At which pressure does the Fermi velocity of Ti (hcp) reach 2.86 ×10⁵ m/s, within 0.01 ×10⁵ m/s? Calculations with PBEsol in VASP answer this. No setting other than 0, 4, 8, 12 and 16 GPa can be run.

First result: 2.76 ×10⁵ m/s, at 0 GPa. Since the first run was already at an end of the range and came out too low, all remaining settings lie on one side. 8 GPa is next and gives 2.85 ×10⁵ m/s. That is within tolerance, so no further run is needed. The search took two runs.